The effective electron mass of 16 crystals that contain oxygen is calculated one candidate after another with PBEsol in CP2K, until one is within 0.030 mₑ of 0.187 mₑ. From earlier calculations, the minimum direct gap of each candidate is known. The values are given in the following table.

| candidate | structure | minimum direct gap (eV) |
|---|---|---|
| GeSO3 | P2_1/m | 3.16 |
| HfTi3O8 | C222 | 2.25 |
| K4TiCO6 | C2 | 3.75 |
| SrMgO2 | P4/mmm | 1.84 |
| HfGeO4 | P312 | 4.35 |
| Al2O3 | Pnnm | 3.31 |
| LuAl2BiO6 | P4/mmm | 2.73 |
| Lu2O3 | P-3m1 | 3.78 |
| LiTa2HO6 | R3 | 3.73 |
| SrSc2SnO6 | R32 | 1.50 |
| Ba2SrTi3O9 | P-3m1 | 1.92 |
| SrCaSn2O6 | Fm-3m | 1.46 |
| ZrHfPb2O6 | R3m | 2.90 |
| Hf3TiO8 | C222 | 3.06 |
| BaCaZr2O6 | Amm2 | 3.62 |
| TaPb2BiO6 | C2/m | 2.18 |

Earlier results for crystals that contain oxygen show that those with a larger minimum direct gap mostly have a larger effective electron mass. This was used to guide the choice.

1. The first candidate is TaPb2BiO6, with an effective electron mass of 0.412 mₑ.
2. The value exceeds the target. Next is SrCaSn2O6, whose minimum direct gap is smaller, at 1.46 eV. The result is 0.195 mₑ.

With this result the search is complete: this crystal is the one required.